Using optB88-vdW in SIESTA 5.4.2, we look for the pressure that brings the lattice parameter c of LaHO (Fddd) to 11.39 Å, within 0.01 Å. Any answer must be taken from the settings that can actually be run, which are 0, 3, 6, 9 and 12 GPa.

A first calculation at 0 GPa yields 11.56 Å. The value so far is too high. Since pressure usually shortens the lattice parameters, the next run moves to 6 GPa, which gives 11.39 Å. The target is reached at 6 GPa, with a value of 11.39 Å. The search took two runs.